**Identifying a crystal among crystals of space group Cc that contain nitrogen with a required band gap**

Which of 13 crystals of space group Cc that contain nitrogen has a band gap of 4.105 eV, within 0.100 eV? The band gap is calculated for one candidate at a time with PBEsol in Quantum ESPRESSO 7.5.

Known values of mean atomic mass for the candidates are listed in the following table.

```
candidate  mean atomic mass (u)
Si2GeN4                      26
YZnSiN3                      37
GeCN2O                       26
Ga3P2N                       48
PNO                          20
Ti2N2O                       28
HfGeN2O                      59
ScAlGaN3                     31
AsNO                         35
TiMoN2                       43
Si5GeN8                      23
SbNO                         51
Zn3GaBN4                     37
```

Earlier results for crystals of space group Cc that contain nitrogen show that those with a higher mean atomic mass mostly have a smaller band gap. This relation guides the choice of the next candidate.

The search starts with Ga3P2N, and the result is 1.072 eV.

The last value being too low, Si2GeN4 follows, with a lower mean atomic mass of 26 u. It returns 3.378 eV.

Since the value falls short of the target, the next candidate has a lower mean atomic mass. This is PNO (20 u), which yields 4.993 eV.

From the last two results, a straight line indicates a mean atomic mass of roughly 23 u. Si5GeN8, whose mean atomic mass of 23 u is nearest among those left, gives 4.172 eV.

This is the crystal that was sought, and the search ends here.